The question addressed is which of 10 crystals that contain indium reaches a band gap of 1.049 eV, within 0.070 eV. The band gap is obtained candidate by candidate from vdW-DF-cx calculations in SIESTA 5.4.2. The calculations were performed on structures that had been relaxed with PBEsol beforehand.

The mean atomic mass of each candidate is already known and is listed below.

```
candidate,mean atomic mass (u)
Mn2GaInNi4 (R-3m),66.1
AlIn3O6 (R3),46.7
ScIn2Cu3O6 (C2/m),46.8
InN (wurtzite),64.4
ScInO3 (R32),41.6
In2Se3 (P6_1),93.3
Al2GaInSe6 (Cm),71.2
In2TeSe (Ima2),109.1
InCo (CsCl type),86.9
Sc3In2N5 (R-3m),43.5
```

The choice of candidates is guided by earlier results for crystals that contain indium, in which a higher mean atomic mass mostly accompanies a smaller band gap.

Starting with InCo, one obtains a band gap of 0.000 eV. As the result falls short of the target, the next candidate should have a lower mean atomic mass. InN, at 64.4 u, is chosen and yields 0.000 eV. This is too low, so a crystal with a lower mean atomic mass is taken next. The choice is ScInO3, with a mean atomic mass of 41.6 u, and it gives 2.905 eV. Since the result is too high, the search moves to a higher mean atomic mass. The candidate ScIn2Cu3O6, whose mean atomic mass is 46.8 u, gives 1.010 eV. This result matches the target within the tolerance, so the crystal is the one being looked for. The search required four runs.